Our goal here is a uniaxial stress of 2.3 GPa for Cr4GaCuS8 (F-43m), within 0.2 GPa. We vary the strain along [111] under uniaxial stress and calculate each setting with MACE-MPA-0 in MACE 0.3.16. The settings we can actually compute are -2, -1, +1 and +2 %, and that is the full list.

We start at -2 % and get -2.2 GPa. Right now we are too low. Here the physics helps: more stretching needs more tensile stress. That points us to -1 %, which gives -1.1 GPa. Fitting a straight line to the last two results, we land at roughly +2.1 %. The closest setting is +2 %, and there we get 2.3 GPa. We now hit 2.3 GPa within the tolerance, which finishes the search after three runs.